Using MEAM in LAMMPS 22 Jul 2025, we calculate the maximum zone-centre phonon frequency without LO shift of 13 crystals that contain palladium one by one until a value of 253.25 cm⁻¹, within 4.00 cm⁻¹, is found. Earlier calculations provide the mean nearest-neighbour distance of each candidate, listed as follows.

| candidate | structure | mean nearest-neighbour distance (Å) |
|---|---|---|
| Co6Pd | P-3m1 | 2.4990 |
| Ni7Pd | Pmmm | 2.4845 |
| FePd3 | Pmmn | 2.6909 |
| NiPd | CsCl type | 2.5707 |
| Ni6Pd | R-3 | 2.4995 |
| Ni4Pd | C2/m | 2.5001 |
| Ni5Pd | P2/m | 2.5080 |
| NiPd5 | P-3m1 | 2.6785 |
| Ni2Pd | P6_3/mmc | 2.4529 |
| Pd8Mo | I4/mmm | 2.7468 |
| NiPd | P-3m1 | 2.5752 |
| Co4Pd | Cmcm | 2.4773 |
| Co3Pd2 | R-3m | 2.5590 |

Among crystals that contain palladium, a larger mean nearest-neighbour distance mostly goes with a lower maximum zone-centre phonon frequency without LO shift, according to earlier results. The search uses this trend.

The calculation begins with Co4Pd and yields 326.43 cm⁻¹.

This is above the target, so a crystal with a larger mean nearest-neighbour distance is next: NiPd5, with 2.6785 Å. It gives 225.73 cm⁻¹.

To raise the result, we select NiPd (P-3m1), with a smaller mean nearest-neighbour distance of 2.5752 Å. Its value is 257.99 cm⁻¹.

The results indicate that the wanted crystal should have a mean nearest-neighbour distance between 2.5752 Å and 2.6785 Å, in line with the rule used to select candidates. None of the candidates not yet computed lies in this range. The closest value obtained was 257.99 cm⁻¹, for NiPd (P-3m1), with 253.25 cm⁻¹ as the target. The search comprised three runs in total.